To find a mean nearest-neighbour distance of 2.7681 Å, within 0.0300 Å, among 11 crystals that contain silicon, we calculate the mean nearest-neighbour distance of single candidates in turn, with MACE-MPA-0 in MACE 0.3.16. We start from the mean atomic mass of the candidates, known in advance and given in the following table.

| candidate | structure | mean atomic mass (u) |
|---|---|---|
| Nb2MoSi6 | C222 | 50.0 |
| Zr3Si3N8 | Imm2 | 33.6 |
| Zr2HfTiSi4 | Pmm2 | 65.1 |
| Ti3VSi8 | Pmm2 | 34.9 |
| Si12GeSnC10 | Amm2 | 27.0 |
| Al4Ga4SiGe3O20 | P1 | 29.8 |
| ZrHfSiC | P4/mmm | 77.5 |
| TaSi | CsCl type | 104.5 |
| Co3PdSi8 | Cmmm | 42.3 |
| VMoSiGe3 | Cm | 65.5 |
| Mo5Si3 | P6_3/mcm | 70.5 |

Among crystals that contain silicon, a higher mean atomic mass has mostly gone together with a larger mean nearest-neighbour distance in earlier results, and this guides our choice.

Our first candidate, Si12GeSnC10, has a mean nearest-neighbour distance of 1.9571 Å. Too low, then, and so the next candidate should have a higher mean atomic mass. We take ZrHfSiC (77.5 u) and find 2.5298 Å. By a straight-line estimate, we want a mean atomic mass of about 98.5 u. The remaining candidate closest to this is TaSi, at 104.5 u, and it gives 2.7513 Å. This is the crystal we were looking for, and the search ends here after three runs.